At which biaxial strain in the (0001) plane does the band gap of SiO2 (P3_121) come to 5.929 eV, within 0.010 eV? To answer this, PBE calculations are run in GPAW at several settings. The calculations start from structures that were relaxed earlier with PBEsol. Only the settings -1.5, 0, +1.5 and +3 % can be computed.

The search starts at +1.5 %, where the result is 5.771 eV. That is lower than needed. To find out which way to go, a second run is made at +3 %, with the result 5.686 eV. A linear estimate from the last two results places the target near -1.3 %. The next run is therefore at -1.5 %, the closest setting available, and it gives 5.930 eV. The search is complete after three runs, because this value is within the tolerance.